**A search by refractive index among crystals of space group Pm**

Which of 9 crystals of space group Pm has a refractive index of 2.417, within 0.040? We calculate the refractive index with r2SCAN+D3(BJ) in the unnamed code, one candidate at a time. A relaxation with r2SCAN precedes these calculations and supplies the structures. We know the band gap of each candidate from earlier calculations, and the table shows these values.

| candidate | band gap (eV) |
|---|---|
| Cs4Sn4Br5Cl7 | 3.232 |
| Mg4ClF7 | 5.136 |
| Cs4Sn4BrCl11 | 3.373 |
| Y2ScGaN4 | 2.007 |
| Ca4ClF7 | 6.634 |
| ScAl2GaN4 | 3.724 |
| Cs2AsPH4O8 | 5.112 |
| YScAlGaN4 | 2.234 |
| Ba4ClF7 | 6.717 |

The choice follows a trend from earlier results for crystals of space group Pm: those with a larger band gap mostly have a lower refractive index.

1. For Cs2AsPH4O8, the first candidate, the calculated refractive index is 1.553.
2. Since the value is too low, we choose Y2ScGaN4, with a smaller band gap of 2.007 eV. The calculation gives 2.511.
3. From a straight line through the last two results, the target corresponds to a band gap of about 2.312 eV. Of the crystals left, YScAlGaN4 (2.234 eV) fits best and returns 2.399.

The crystal thus fulfils the condition, and the search ends after three runs.